## Screening crystals that contain titanium by bulk modulus

Among 13 crystals that contain titanium, we seek one with a bulk modulus of 278.79 GPa, allowing a deviation of 6.00 GPa. Each candidate is calculated separately with PET-OMAD-S, using UPET 0.3.1.

For each candidate, the formation energy is already available from earlier calculations and is collected in the table that follows.

```
candidate       structure  formation energy (eV/atom)
Zr2TiC3            I4/mmm                       -0.86
ZrTi2B6              R-3m                       -1.08
Ti2Nb3CN4            Immm                       -1.36
Hf2TiN3             P-3m1                       -1.93
Zr2TiTaSi8           Amm2                       -0.65
HfTiNbC3             I4mm                       -0.87
Ti3VCN               Imm2                       -1.01
TiNbAl6              Cmmm                       -0.41
TiNb7N8              Cmmm                       -1.28
Ti4PdPt3Si2Sn2       Cmm2                       -0.83
Hf3Ti2WN6            C2/m                       -1.61
TiTaMo2              Pmmm                       -0.08
HfTi3Si8             Amm2                       -0.66
```

For crystals that contain titanium, earlier results show that the formation energy and the bulk modulus mostly move in opposite directions, with a higher formation energy usually meaning a lower bulk modulus. This pattern guided which candidates were tried. The first candidate is Zr2TiC3, which gives 217.81 GPa. Being below the target, this calls for a lower formation energy. The next candidate is therefore Ti2Nb3CN4, whose formation energy of -1.36 eV/atom leads to 279.08 GPa. That result matches the target of 278.79 GPa, so this crystal is the one that was sought.